A numerical search through crystals that contain tin for a wanted bulk modulus

I want to find, among 10 crystals that contain tin, one with a bulk modulus of 33.0 GPa, within 4.0 GPa. I compute the candidates one after another with PET-OMat-S in UPET 0.3.1.

Before starting, I collect the known volume per atom of each candidate from earlier calculations in a table.

| candidate | structure | volume per atom (Å³) |
|---|---|---|
| GeSnPb3 | Cm | 37.860 |
| La2AuPt3Si3Sn | P1 | 20.463 |
| Fe2GeSn | P-6m2 | 16.291 |
| Mg4SiSn3P8 | P3m1 | 24.673 |
| SiGe7Sn2 | Imm2 | 25.887 |
| MgSnSe3 | R-3 | 25.363 |
| Fe2CoSn | F-43m | 13.305 |
| Ta2NiSnO8 | C2/m | 14.183 |
| Si5Sn | P3m1 | 22.683 |
| Ru2SnPbO6 | P4/mmm | 12.574 |

I guide the choice by a trend seen in earlier results for crystals that contain tin: those with a larger volume per atom mostly have a lower bulk modulus. The first candidate is SiGe7Sn2, which gives 51.9 GPa. The last value is too high. I continue with GeSnPb3, whose volume per atom of 37.860 Å³ is larger, and get 30.4 GPa. This is the crystal sought. The search is complete.